The aim here is to find the biaxial strain in the (001) plane at which the volume per atom of TaW3C2N2 (Pmm2) comes to 10.50 Å³, within 0.02 Å³. Each step is a MACE-MPA-0 calculation run in MACE. Since calculations could be done at -1, 0, +1 and +2 % only, the question must be answered among these values.

The first run, at 0 %, gives 10.37 Å³. The value so far is too low. Since stretching a crystal usually gives it more volume, the next setting to try is +2 %, which gives 10.65 Å³. A straight line through the last two runs reaches the target at about +0.9 %. The nearest available setting is +1 %, which gives 10.50 Å³. That is close enough to 10.50 Å³, and the search stops after three runs.